At which thickness of a film with (110) faces does Ti (fcc) have a mean nearest-neighbour distance of 2.844 Å? A deviation of up to 0.003 Å is accepted. The search uses MEAM calculations run in LAMMPS. No runs can be made at settings other than 5.7, 8.6, 11.5 and 14.3 Å.

Run 1: 5.7 Å. Result: 2.796 Å. The first run used a setting at one end of the range. Its result was too low. Only settings on one side now remain. The next run uses 11.5 Å. It gives 2.842 Å. This value is within the tolerance around the target of 2.844 Å. The search is complete after two runs.